Finding the strain along [001] under uniaxial stress at which Cu5Sn2Te7 (C2) reaches a target volume per atom

For Cu5Sn2Te7 (C2), the aim is to find the strain along [001] under uniaxial stress at which the volume per atom comes to 28.56 Å³, within 0.01 Å³, using PET-OMat-S calculations in UPET. Within this work, runs are possible at -3, -2, -1 and 0 % and at no other settings.

First, 0 % is tried, giving 28.73 Å³.
It is known that stretching a crystal usually gives it more volume. With the present value too high, the next run therefore uses −2 %, which yields 28.60 Å³.
From a straight line through the last two points, about −2.6 % should reach the target. Running at the nearest setting, −3 %, gives 28.53 Å³.
No setting reaches the target. The neighbouring settings −3 % and −2 % give results on either side of 28.56 Å³, but neither lies within the tolerance. The closer of the two is −3 %, with 28.53 Å³. A straight line between the two results reaches the target at about −2.6 %.

All of the runs described so far are summarised below, in the sequence in which they were performed.

```
strain (%)	volume per atom (Å³)
0	28.73
-2	28.60
-3	28.53
```